At which pressure does the density of Zn5SeS4 (R3m) reach 4.57 g/cm³, within 0.03 g/cm³? We answer this with PBEsol calculations in VASP. Only the settings 0, 3, 6 and 12 GPa are available, so the search is limited to these values.

First setting: 6 GPa. Result: 4.78 g/cm³.

Because pressure raises the density and the current value is too high, the next setting to try is 3 GPa. This yields 4.63 g/cm³.

This moved in the right direction, though not far enough. The next run is further on, at 0 GPa, and gives 4.47 g/cm³.

The search stops here. The results for 0 GPa and 3 GPa, adjacent settings, enclose the target of 4.57 g/cm³, but neither is close enough. We record 3 GPa, with 4.63 g/cm³, as the closest, and estimate by linear interpolation that the target would be reached at about 1.9 GPa.